### Candidates from crystals of space group Pmm2 with a prescribed effective electron mass

We sought, among 8 crystals of space group Pmm2, a crystal with an effective electron mass of 0.04 mₑ, within 0.01 mₑ. The effective electron mass was calculated for one candidate at a time with LDA in GPAW 26.7.0. The crystal structures had previously been relaxed with PBE.

The table below gives the band gap of each candidate, taken from earlier calculations.

```
candidate,band gap (eV)
AlInAsP,0.70
YAl2InN4,0.46
Al4As3P,1.25
Zn2Cd2Te3Se,0.32
Al5GaAsP5,1.33
Zr2SnPbO6,1.58
CaCdAsBr,0.90
Nb2O5,1.28
```

For crystals of space group Pmm2, earlier calculations indicate that the effective electron mass is mostly larger where the band gap is larger. This relation informed the order in which candidates were examined. The first candidate is Zr2SnPbO6, for which the effective electron mass comes out at 0.36 mₑ. The value lies above the target. The next candidate, AlInAsP, has a smaller band gap of 0.70 eV and yields 0.07 mₑ. The last two results, connected by a straight line, point to a band gap of around 0.61 eV. Of those remaining, YAl2InN4 lies nearest at 0.46 eV and yields 0.13 mₑ. Contrary to the expected trend, YAl2InN4 moves the result away from the target, so the band gap cannot be the sole guide. Being above the target, this result points to a smaller band gap. Zn2Cd2Te3Se, with 0.32 eV, was therefore calculated next and gives 0.04 mₑ. This is the crystal sought, identified after four runs.